Using r2SCAN+D3(BJ) in the unnamed code, we search for the biaxial strain in the (001) plane that gives TiClO (Pmmn) a mean nearest-neighbour distance of 2.0927 Å, within a tolerance of 0.0040 Å. Only the settings -3, -1.5, 0, +1.5 and +3 % can actually be computed here.

A first run at +1.5 % comes out at 2.1614 Å.

So far the result is too high. We know that stretching a crystal usually moves its atoms apart. That points us to 0 %, and this run gives 2.1376 Å.

The last two runs, joined by a straight line, point to roughly -2.8 %. We take -3 %, the nearest option, which gives 2.0914 Å.

That is within the tolerance, so the search ends here after three runs.

The table below lists all the runs described above, in the order they were made.

| strain (%) | mean nearest-neighbour distance (Å) |
|---|---|
| 1.5 | 2.1614 |
| 0 | 2.1376 |
| -3 | 2.0914 |